Goal: the biaxial strain in the (0001) plane that brings the density of WMoSe2S2 (P3m1) to 7.67 g/cm³, within 0.02 g/cm³. Each run is a calculation with PET-OMat-S+D3(BJ) in UPET 0.3.1. Runs are possible only at the following settings: -2, -1, 0, +1 and +2 %.

The first run, at 0 %, gives 7.45 g/cm³. The value so far is too low. Since stretching a crystal usually lowers its density, the next run moves to −2 %, which gives 7.68 g/cm³.

With this result inside the tolerance, the search is complete after two runs. Between the runs, an interpolation puts the exact value of 7.67 g/cm³ at about −1.91 %.